The task was to find which of 9 crystals of space group I-42d had a band gap of 1.526 eV, within 0.100 eV. The band gap was calculated with HSE06 in VASP 6.6.1 for one candidate at a time. Structural relaxation had been carried out earlier with r2SCAN, and the relaxed structures were used as given. For all candidates, the mean atomic mass was available in advance, as listed in the following table.

\begin{tabular}{lr}
\hline
candidate & mean atomic mass (u) \\
\hline
LiBS2 & 20 \\
GeS2 & 46 \\
Al2GeSe & 51 \\
CaSiN2 & 24 \\
TlCuSe2 & 106 \\
BeSiN2 & 16 \\
Be2SeS & 32 \\
BeSnAs2 & 69 \\
MgSiN2 & 20 \\
\hline
\end{tabular}

For crystals of space group I-42d, earlier results had shown that the mean atomic mass and the band gap mostly moved in opposite directions, with a higher mean atomic mass giving a smaller band gap. We relied on this when choosing.

CaSiN2 was taken first, and its band gap came out at 5.405 eV. Since the value was too high, the next candidate had a higher mean atomic mass. This was BeSnAs2, with a mean atomic mass of 69 u, and it gave 1.363 eV. That was too low, so a crystal with a lower mean atomic mass came next: GeS2, whose mean atomic mass was 46 u. It gave 3.727 eV. That was too high, so a crystal with a higher mean atomic mass came next: Al2GeSe, whose mean atomic mass was 51 u. It gave 1.849 eV. The search was closed after four runs without a result. Judging by the computed values and the rule used to choose candidates, the wanted mean atomic mass lay between 51 u and 69 u. None of the untried candidates had a mean atomic mass in that interval. BeSnAs2's value of 1.363 eV was the closest one reached.